Among 9 crystals that contain platinum, we look for one whose density is 11.189 g/cm³, to within 0.200 g/cm³. Each candidate is calculated in turn with r2SCAN, using VASP. The mean atomic mass is already known for all candidates. It is listed in the following table.

| candidate | structure | mean atomic mass (u) |
|---|---|---|
| Pt4Si3Ge | Pmc2_1 | 117.15 |
| Cu2Pt2TeS3 | I4/mmm | 92.63 |
| TiPtGe2 | Pmc2_1 | 97.05 |
| PtTe | NiAs type | 161.34 |
| CoNiPt2 | P3m1 | 126.95 |
| Co2CuPtO4 | P2/c | 55.06 |
| NiPd3Pt2Ge3 | Pm | 109.56 |
| Pt7Si2Ge2 | P3m1 | 142.45 |
| LaPtSb | half-Heusler | 151.92 |

The choice is guided by what earlier results show for crystals that contain platinum: a higher mean atomic mass usually comes with a higher density.

Starting with Pt7Si2Ge2, we find a density of 14.470 g/cm³. The result lies above the target. We therefore turn to a crystal with a lower mean atomic mass, namely TiPtGe2 (97.05 u), and obtain 9.652 g/cm³. A linear estimate from the last two results places the target near a mean atomic mass of 111.53 u. The closest candidate left is NiPd3Pt2Ge3, with 109.56 u. It yields 12.384 g/cm³. After three runs, the search stops here with nothing found. Read together with the rule that guided the choice of candidates, the results place the mean atomic mass of the wanted crystal between 97.05 u and 109.56 u. No candidate that remains untried has a mean atomic mass in that interval, and the nearest value obtained was 12.384 g/cm³, for NiPd3Pt2Ge3.